Crystals that contain oxygen screened for a target shear modulus

The goal is a shear modulus of 105.3 GPa, within 3.0 GPa, and the candidates are 12 crystals that contain oxygen. Calculations with PBEsol in VASP 6.6.1 are done for one candidate at a time. For each candidate, the formation energy has been calculated before. These values are collected in the table below.

| candidate | formation energy (eV/atom) |
|---|---|
| CdBi2O6 (P-31m) | -0.920 |
| YGaO3 (Pnma) | -2.852 |
| MgTiO3 (C2/m) | -3.019 |
| ScTaO4 (P2/c) | -3.286 |
| CaMg3O4 (Pm-3m) | -2.748 |
| Sr2HfSnO6 (P4/m) | -2.928 |
| Ba2ZrTiO6 (Fm-3m) | -3.310 |
| NiO (rock salt) | -0.561 |
| Ca6SiGeO2 (P4/mmm) | -1.593 |
| Zr3GeO8 (P-43m) | -3.139 |
| K2IBrO6 (R3m) | -0.921 |
| MgZn2CdO4 (Amm2) | -1.629 |

The selection is guided by a trend seen in earlier results for crystals that contain oxygen: a higher formation energy mostly comes with a lower shear modulus. Starting with MgZn2CdO4, the calculated shear modulus is 27.0 GPa. Since the value is too low, the next choice is ScTaO4, with a lower formation energy of -3.286 eV/atom. The result is 74.4 GPa. That is too low. A candidate with a lower formation energy is needed, so Ba2ZrTiO6 (-3.310 eV/atom) comes next and gives 105.4 GPa. The result lies within the tolerance, which makes this the crystal the search set out to find.